The density of YInPt2P (P4/nmm) as a function of pressure

Using PBEsol in the unnamed plane-wave code, we look for the pressure at which YInPt2P (P4/nmm) reaches a density of 11.235 g/cm³, allowing a deviation of 0.050 g/cm³. We cannot choose the setting freely, because runs are possible only at 0, 5, 10 and 15 GPa.

The search begins at 0 GPa, where the value is 10.848 g/cm³. Our current result is too low. We know from physics that pressure raises the density. This points to 5 GPa as the next setting, and the calculation gives 11.232 g/cm³. The result therefore meets the target of 11.235 g/cm³ within the tolerance, and we end the search.